The target is an ionisation energy of 6.61 eV, with a tolerance of 0.09 eV. We compute candidates from 16 sheets that contain antimony one after the other, using PBEsol in GPAW.

Before the search starts, we list the band gap of each candidate from earlier calculations.

| candidate | band gap (eV) |
|---|---|
| PbSb2Te4 | 0.722 |
| In2Sb2Te3S3 | 0.217 |
| Bi6Sb2Se11S | 0.672 |
| LiSbBr4 | 1.996 |
| Bi2Sb4Se9 | 0.535 |
| Sb2As2Te5S | 0.371 |
| CuSbBr4 | 0.545 |
| ScSb3Te3Se3 | 0.672 |
| BiSbBr6 | 2.530 |
| GeSnSb4S8 | 0.408 |
| SbCl3 | 2.777 |
| BiSb3Te4S2 | 0.716 |
| Bi4Sb2Se9 | 0.609 |
| BiSb3Te4SeS | 0.635 |
| BiSbCl6 | 2.804 |
| CdSnSb2S6 | 0.756 |

Earlier results for sheets that contain antimony show that those with a larger band gap mostly have a higher ionisation energy. This guides the choice of the next candidate.

Candidate one is ScSb3Te3Se3, which yields 5.18 eV. The result lies below the target. We move to a larger band gap and choose BiSbBr6 (2.530 eV), which yields 6.73 eV. The result lies above the target. We move to a smaller band gap and choose LiSbBr4 (1.996 eV), which yields 6.57 eV. This crystal is the one the search looks for, and the search ends after three runs.